A search is made among 8 crystals of space group P3m1 for a volume per atom of 24.85 Å³, within 0.20 Å³. One candidate at a time is calculated, with r2SCAN+D4 in VASP 6.6.1. The mean atomic mass of each candidate is already known and is listed below.

| candidate | mean atomic mass (u) |
|---|---|
| MgHgSe2 | 95.7 |
| NaInBr4 | 76.2 |
| ZnCdTe2 | 108.2 |
| Hg6TeSe3S2 | 136.0 |
| Ga4TeSeS2 | 68.7 |
| Al4TeSeS2 | 47.3 |
| ZnCdSe2 | 83.9 |
| In4TeSeS2 | 91.2 |

Among crystals of space group P3m1, a higher mean atomic mass has mostly gone with a larger volume per atom in earlier results. The choice is guided by this.

1. The search starts with ZnCdSe2, for which a volume per atom of 25.48 Å³ is obtained.
2. Too high. Next comes NaInBr4, whose mean atomic mass is lower (76.2 u). Result: 27.55 Å³.
3. The result for NaInBr4 moved away from the target, against the rule of thumb. So the mean atomic mass is not all that counts. The search continues. Since the last value exceeds the target, a candidate with a lower mean atomic mass is chosen. Al4TeSeS2 (47.3 u) gives 24.88 Å³.

The crystal sought has been found.